### A search over the strain along [1-100] under uniaxial stress for a given volume per atom of Ru (hcp)

We wanted to find the strain along [1-100] under uniaxial stress at which the volume per atom of Ru (hcp) came to 13.58 Å³, within 0.03 Å³, and answered this with EAM calculations in LAMMPS 22 Jul 2025. Runs could be carried out only at 0, +1.2, +2.4 and +3.6 %, so the search was restricted to these settings.

We began at +2.4 % and obtained 14.09 Å³.

The result so far was too high. Since stretching a crystal usually gives it more volume, the next run used 0 %, which gave 13.58 Å³.

The value was within the tolerance of the target, which ended the search.